Our question is this: which strain along [11-20] under uniaxial stress brings the density of Ba2SrTi3O9 (P-3m1) to 5.80 g/cm³, to within 0.01 g/cm³? To find out, we run calculations with rigid-ion Morse in LAMMPS 22 Jul 2025. We can only run the calculations at the following settings: -3, -2, -1 and 0 %. Values in between are not available.

The first run, at -1 %, gives 5.75 g/cm³. So far the value is too low. Here some physics helps: stretching a crystal usually lowers its density. Following that, we try -3 % and get 5.80 g/cm³. This falls within the tolerance, so the search is finished.